Sought: a crystal, out of 10 crystals of space group Fm-3m that contain oxygen, whose band gap is within 0.100 eV of 2.383 eV. Method: LAK. Program: VASP 6.6.1. One candidate per run.

The formation energy of each candidate, known from earlier calculations, is listed below.

| candidate | formation energy (eV/atom) |
|---|---|
| Sr2HfFeO6 | −2.9448 |
| Na2TaNbO6 | −2.8951 |
| Ba2NaReO6 | −2.5691 |
| Ba2TaInO6 | −3.0722 |
| Ba2ZrTiO6 | −3.5620 |
| WMoO6 | −2.2102 |
| Ca2TiPbO6 | −2.5341 |
| K2TaNbO6 | −2.9585 |
| Li2TaNbO6 | −2.8022 |
| Y6Al2O | −0.8580 |

The selection uses a trend seen in earlier results for crystals of space group Fm-3m that contain oxygen: a higher formation energy mostly comes with a smaller band gap. First, Sr2HfFeO6 is calculated, giving 0.000 eV. Too low. Moving to a lower formation energy, Ba2ZrTiO6 (−3.5620 eV/atom) is calculated next and gives 2.861 eV. The result is too high. Ba2TaInO6, with a higher formation energy of −3.0722 eV/atom, follows and gives 4.870 eV. The result for Ba2TaInO6 moved away from the target, against the rule of thumb. The formation energy is therefore not all that counts. The search continues. Since the result exceeds the target, the search turns to K2TaNbO6, whose formation energy is higher, at −2.9585 eV/atom. Its result is 2.346 eV. This is within the tolerance of the target, so this crystal is the one sought.